Choosing the number of layers to tune the energy above the bulk of GeSe (R3m)

We searched for the number of layers that brings the energy above the bulk of GeSe (R3m) to 0.988 J/m² within 0.030 J/m², using rev-vdW-DF2 in VASP. Runs are available only at 1, 2, 3 and 5 layers.

A first calculation at 2 layers yields 0.729 J/m². The value is too low. With only one point, the direction is unclear, so we try 5 layers, which gives 1.007 J/m². That is within tolerance, so no further run is needed. The search took two runs.